**Finding the pressure that gives Li2MoGeO6 (R-3) a chosen lattice parameter c**

This section asks what pressure brings the lattice parameter c of Li2MoGeO6 (R-3) to 12.959 Å. A tolerance of 0.003 Å applies, and the calculations use r2SCAN in VASP 6.6.1. No settings other than 0, 2, 4, 6 and 8 GPa can be run.

A first run at 0 GPa gives 13.082 Å.

Because pressure usually shortens the lattice parameters, the search can respond to a value that is too high in a definite way. It continues with 2 GPa. That run gives 13.035 Å.

Drawing a straight line through the two latest points places the target near 5.2 GPa. The run is made at 6 GPa, the nearest available setting, and gives 12.959 Å.

This lies within the tolerance of the target, and the search ends.